We search among 12 crystals with the fluorite structure for one with a maximum zone-centre phonon frequency without LO shift of 264.19 cm⁻¹ within 10.00 cm⁻¹, computing one candidate at a time with revPBE in GPAW 26.7.0.

The table below lists the volume per atom of each candidate from earlier calculations.

| candidate | volume per atom (Å³) |
|---|---|
| ZrO2 | 11.22 |
| CdF2 | 14.14 |
| SnO2 | 11.43 |
| BaF2 | 21.35 |
| CeO2 | 13.87 |
| SrF2 | 17.46 |
| RuSi2 | 15.49 |
| VO2 | 9.17 |
| MgF2 | 10.74 |
| CoSi2 | 13.08 |
| HfO2 | 11.19 |
| CaF2 | 14.52 |

Among crystals with the fluorite structure, a larger volume per atom has mostly gone together with a lower maximum zone-centre phonon frequency without LO shift in earlier results, and the search makes use of this. Candidate one is CaF2, which yields 293.33 cm⁻¹. Since the result is too high, we go to a larger volume per atom: SrF2, at 17.46 Å³, gives 259.50 cm⁻¹. This crystal matches the target of 264.19 cm⁻¹, and the search stops after two runs.